Dependence of the volume per atom of Mg5Zn3S8 (R3m) on pressure

The aim was to find the pressure for which the volume per atom of Mg5Zn3S8 (R3m) equals 16.5 Å³ within 0.1 Å³. All runs used MACE-MPA-0 in MACE 0.3.16. Calculations are available only at the following settings: 0, 2.5, 5 and 10 GPa.

The search started at 10 GPa with a result of 15.8 Å³. Because pressure lowers the volume per atom, a value that is too low indicates on which side the target lies. The next run was therefore made at 2.5 GPa and yielded 17.0 Å³. A straight line through the last two runs reaches the target at about 5.6 GPa. The nearest available setting, 5 GPa, gives 16.5 Å³. The result is within the tolerance, so no further runs were required.